Identifying a crystal with a set ionisation energy among films with (100) faces

Which of 11 films with (100) faces has an ionisation energy of 7.941 eV, within 0.050 eV? We calculate ionisation energy for one candidate at a time, at the PBEsol level with GPAW 26.7.0.

Earlier calculations give the mean nearest-neighbour distance of each candidate, as listed below.

```
candidate        crystal structure    film  mean nearest-neighbour distance (Å)
Ti2CO2(100)                  I-4m2   8.2 Å                                 1.89
AlIn2As3(100)                I-4m2  10.5 Å                                 2.54
Al2GaAs3(100)                I-4m2   8.0 Å                                 2.44
Al2GaSb2As(100)               Imm2   6.4 Å                                 2.52
ZnGeN2(100)                 Pna2_1   8.2 Å                                 1.84
ZnCd2SeS2(100)               I-4m2   8.1 Å                                 2.41
MgCd2S3(100)                Pmn2_1   4.1 Å                                 2.41
MgGeO3(100)                   C2/m  18.5 Å                                 1.82
Sr2TiSnO6(100)                I4/m  11.2 Å                                 2.05
NaLiGa2Te4(100)                I-4   6.8 Å                                 2.62
HgGeSe2(100)                Pmn2_1   3.9 Å                                 2.48
```

For films with (100) faces, earlier results show that a larger mean nearest-neighbour distance mostly goes with a lower ionisation energy. This trend guides the choice of the next candidate.

1. For MgCd2S3(100), the first candidate, the calculated ionisation energy is 6.190 eV.
2. Since the value is too low, ZnGeN2(100) is tried next, having a smaller mean nearest-neighbour distance of 1.84 Å. It yields 5.591 eV.
3. This departure for ZnGeN2(100) shows that mean nearest-neighbour distance does not fully determine the outcome. We continue with the remaining candidates. A smaller mean nearest-neighbour distance is needed, and MgGeO3(100) (1.82 Å) is calculated next, returning 7.919 eV.

After three runs, MgGeO3(100) is found to give 7.919 eV, which meets the target.